**The shear strain between [100] and [010] at which ScVAlAs (Pm) reaches a given mean nearest-neighbour distance**

For ScVAlAs (Pm), the question is which shear strain between [100] and [010] brings the mean nearest-neighbour distance to 2.5616 Å, within 0.0009 Å. Runs with PBEsol in VASP settle it. We are restricted to the settings 0, +1.12, +2.25 and +3.38 %, since these are the only ones for which calculations can be run.

We begin at +1.12 % and obtain 2.5568 Å. Too low, then. To learn which way the value moves, a second run is made at +2.25 %, yielding 2.5500 Å.

A straight line through the last two runs reaches the target at about +0.3 %. The nearest setting available is 0 %, which gives 2.5620 Å. With this result inside the tolerance, the search is complete. It took three runs.